The aim here is to find the biaxial strain in its plane at which GaInS2 (single layer) has a mean nearest-neighbour distance of 2.4076 Å, give or take 0.0020 Å. Each run uses PBEsol in VASP 6.6.1. Runs can be done only at -2, -1, 0, +1 and +2 %, and at no other settings.

First up is 0 %, giving 2.4271 Å.

So far the result is too high, and stretching a crystal usually moves its atoms apart. That points to -2 %, and the run there gives 2.4084 Å. That falls within tolerance, which finishes the search in two runs.